## Step by step: screening crystals of four elements for their volume per atom

Here we search 13 crystals of four elements for one with a volume per atom of 16.0 Å³, with a tolerance of 0.9 Å³. Each step is a MACE-MPA-0 calculation in MACE 0.3.16 for a single candidate.

Before starting, it helps to list what we already know: the mean atomic mass of every candidate.

\begin{tabular}{lrr}
\hline
candidate & structure & mean atomic mass (u) \\
\hline
InGeSbTe4 & I-4m2 & 117.09 \\
Zn3CdHg2S6 & Cm & 75.17 \\
Zn2PbTe2Se & Cm & 112.02 \\
FeCoNi2B4 & Pm & 34.43 \\
In4SbAs2P & I-4 & 95.23 \\
BaSrTi2O6 & I4mm & 41.67 \\
AlGa3As2P2 & Pm & 55.99 \\
Mg2HfTiO6 & P4/mmm & 37.10 \\
Ni2Pt2Si3Ge & Pm & 83.05 \\
TiMoCN & R3m & 42.46 \\
KScTi2O6 & Pmm2 & 27.58 \\
CoIrRuW & Pmmm & 134.02 \\
MgWPb2O6 & Fm-3m & 71.85 \\
\hline
\end{tabular}

Earlier results for crystals of four elements show that those with a higher mean atomic mass mostly have a larger volume per atom. We can use this to guide our choice.

To begin, we take MgWPb2O6, which gives 13.2 Å³.

We are below the target, so we go to Ni2Pt2Si3Ge, whose mean atomic mass of 83.05 u is higher. This gives 14.2 Å³.

If the mean atomic mass and the result were linked by a straight line, the target would sit at about 103.21 u. We choose In4SbAs2P, whose mean atomic mass of 95.23 u is closest, and get 30.3 Å³.

The search is now finished, and it has not found the crystal we were after. From the rule behind the search and the values computed so far, the mean atomic mass should fall between 83.05 u and 95.23 u. Checking the remaining candidates shows that none of them is in this range. The nearest result came from Ni2Pt2Si3Ge, at 14.2 Å³.